Out of 15 crystals that contain molybdenum, which one has a formation energy of -0.4620 eV/atom, within 0.0300 eV/atom? We calculate formation energy one candidate at a time with rVV10 in the unnamed plane-wave code.

For each candidate, the volume per atom is already known from earlier calculations, as shown in the table.

```
candidate    structure  volume per atom (Å³)
MoSn2Se6          C2/m                25.401
WMoSe4            Pmma                21.369
Ti2MoSe2S4        P3m1                20.051
WMoSn2S8          Pmm2                21.697
ZnMoO4            C2/c                12.316
Zr2MoSe6          C2/m                24.244
ReMo3S8           Imm2                18.473
WMoTe4           P-3m1                26.599
WMoS6             Amm2                22.940
ZrMoTe4         P2_1/m                28.784
Pt2Mo2Te7Se         Pm                26.763
ReMo3Se2S6          Cm                19.161
W3MoTeSe7           Cm                22.064
Pt2MoSnS8           Cm                20.749
NbMoS4              Cm                19.104
```

For crystals that contain molybdenum, a larger volume per atom has mostly gone with a higher formation energy in earlier results, so that's a useful guide here.

Our first calculation is for WMoSn2S8, and it gives -0.4313 eV/atom.

The value being too high, the search turns to Pt2MoSnS8, which has a smaller volume per atom (20.749 Å³). Its calculated value is -0.4646 eV/atom.

That's within the tolerance of the target, so we have found our crystal.